Finding the pressure at which Si3GeC4 (Pmm2) reaches a given volume per atom

The task is to determine at which pressure the volume per atom of Si3GeC4 (Pmm2) comes to 11.056 Å³ within 0.020 Å³. Each run is an r2SCAN+rVV10 calculation in VASP. We are restricted to the settings 0, 1, 2 and 4 GPa, and no other runs can be performed.

A first calculation at 4 GPa yields 10.871 Å³. At this stage the value is too low. It is known that pressure lowers the volume per atom, and so the setting 1 GPa should bring the value closer to the target. The run gives 11.152 Å³. The straight line through the two latest runs meets the target at about 2.0 GPa. Taking the nearest available setting, 2 GPa, we find 11.062 Å³. Since this is close enough to the target of 11.056 Å³, no further runs are needed.